# A search of crystals of space group R32 for a prescribed band gap

Calculations with LDA in GPAW 26.7.0 are made, one candidate after another, to find which of 8 crystals of space group R32 reaches a band gap of 2.8 eV within 0.2 eV. The crystal structures had previously been relaxed with r2SCAN, and these calculations were made on the relaxed structures.

Each candidate is listed below with its mean atomic mass, a quantity already known:

| candidate | mean atomic mass (u) |
|---|---|
| Co2Ru3Mo3 | 89 |
| SiO2 | 20 |
| Au5Sn | 184 |
| ScAlO3 | 24 |
| ScInO3 | 42 |
| SrAl2B2O7 | 23 |
| ScGaO3 | 33 |
| ZnIn5 | 107 |

Within crystals of space group R32, earlier calculations show that a smaller band gap mostly accompanies a higher mean atomic mass. Candidates are chosen with this in mind. For Au5Sn, the first candidate, the calculation yields 0.0 eV. The value lies below the target. The search therefore turns to ZnIn5, whose mean atomic mass of 107 u is lower, and obtains 0.0 eV. This is too low, so a crystal with a lower mean atomic mass is taken next: ScInO3, whose mean atomic mass is 42 u. It gives 2.8 eV. This value agrees with the target of 2.8 eV within the tolerance, so this crystal is the one sought.